# The uniaxial stress of Mg2SeS (P4/mmm) as a function of strain along [110] under uniaxial stress

The question for Mg2SeS (P4/mmm) is which strain along [110] under uniaxial stress puts its uniaxial stress at 0.84 GPa, allowing 0.20 GPa either way. We find out with PBE calculations in SIESTA. Calculations were possible only at -1.5, -0.75, +0.75 and +1.5 %.

The first run, at +1.5 %, gives 1.61 GPa. The value so far is too high. Since more stretching needs more tensile stress, the next setting should lie on the side that corrects this, so we try +0.75 %, which gives 0.85 GPa. That is close enough to the target of 0.84 GPa, and the search stops after two runs.